The question is which of 13 crystals that contain tantalum has a minimum direct gap of 0.74 eV, within 0.08 eV. The minimum direct gap is calculated with optB88-vdW in VASP, one candidate at a time. Before these calculations, the structures were relaxed with PBEsol, a different method.

Each candidate's mean atomic mass is known beforehand and listed here.

```
candidate,structure,mean atomic mass (u)
TaCu3S4,I-42m,62.48
TaNbBi2O8,Pm,68.32
TaNbN2,Imm2,75.47
TaSbO5,I4mm,54.67
Li2TaNbO6,R-3,38.37
TaBiO4,Cmmm,75.65
Li4TaNb2BiO12,R3,39.77
TaNbO5,C2/m,50.55
TaNbP2O8,Pm,38.65
K2TaNbO6,Pm,44.80
TaNbAs2O8,Pm,45.97
TaCuS3,Pnma,68.14
TaCu3S4,P-43m,62.48
```

Earlier results for crystals that contain tantalum show that those with a higher mean atomic mass mostly have a smaller minimum direct gap. I used this to choose the candidates. For TaCuS3, the first candidate, the result is 0.40 eV. Since the value is too low, the next choice is TaCu3S4 (I-42m), whose mean atomic mass is lower at 62.48 u. The result is 0.77 eV. This is the crystal in question. The search is finished after two runs.